Setting the volume per atom of ZrO2 (P4_2/nmc) by adjustment of biaxial strain in the (001) plane

This memo describes a search for the biaxial strain in the (001) plane at which ZrO2 (P4_2/nmc) has a volume per atom of 10.929 Å³, with a tolerance of 0.030 Å³. The calculations use PBE in VASP 6.6.1. Only the following settings can be evaluated: -3.6, -2.4, -1.2 and 0 %.

At 0 %, the initial run gives 11.550 Å³. The value so far is too high. Since stretching a crystal usually gives it more volume, the next run uses -2.4 %, which gives 11.135 Å³. From a straight line through the previous two points, the target should be reached at roughly -3.6 %. The next run, at -3.6 %, gives 10.946 Å³. This is within the tolerance of the target, and the search ends.

All runs discussed in the preceding text are summarized in the table below, in order of execution.

```
strain (%)  volume per atom (Å³)
0                         11.550
-2.4                      11.135
-3.6                      10.946
```